For BaGe3SnO9 (P-6c2), I look for the pressure that brings the minimum direct gap to 3.450 eV, with a tolerance of 0.040 eV. Each run is a WC calculation in SIESTA 5.4.2. The geometries were fixed in advance by a relaxation with PBEsol, and these calculations used them as they were. I can only run the calculation at the following settings: 0, 4, 8 and 16 GPa.

I start with a run at 16 GPa and obtain 3.720 eV. At the extreme setting I started from, the result was too high. With just one direction left open, 8 GPa is next, and it gives 3.436 eV. This is within the tolerance, so the search ends here.